For CdCl2 (single layer), the biaxial strain in its plane is sought at which the film height equals 2.86 Å to within 0.01 Å. The runs are done with SevenNet-0 in SevenNet. Runs are available only at -0.8, 0, +0.8 and +1.6 %.

The search starts at 0 %, which gives 2.90 Å. The value is above the target. To find the direction, a second run is made at +1.6 %, giving 2.83 Å. A straight line through the last two runs reaches the target at about +0.91 %. The nearest available setting, +0.8 %, gives 2.86 Å. At +0.8 %, the value 2.86 Å lies within the tolerance, and the search ends after three runs.